Setting the pressure to match a wanted minimum direct gap for La2ScInO6 (P2_1/c)

We want to find the pressure at which La2ScInO6 (P2_1/c) has a minimum direct gap of 5.54 eV, give or take 0.02 eV. The runs use HSE06 in the unnamed code. The settings available for a run are 0, 3, 6 and 9 GPa, and nothing in between.

The first run, at 0 GPa, gives 5.24 eV. With the first run at the end of the range already too low, every remaining candidate lies on one side. The workflow picks 6 GPa and obtains 5.53 eV. That is close enough to 5.54 eV, and the search ends after two runs.